## Target volume per atom of TaSiGe (I4mm): determination of the strain along [110] under uniaxial stress

Calculations with PBEsol in the unnamed code determine the strain along [110] under uniaxial stress at which the volume per atom of TaSiGe (I4mm) comes to 15.245 Å³, within 0.020 Å³. The accessible settings are limited to -2, -1, 0, +1 and +2 %.

A first run at 0 % yields 15.130 Å³.

Because stretching a crystal usually gives it more volume, a value that is too low calls for a move to +1 %. That setting gives 15.250 Å³.

This meets the target within the tolerance, and no further runs are needed.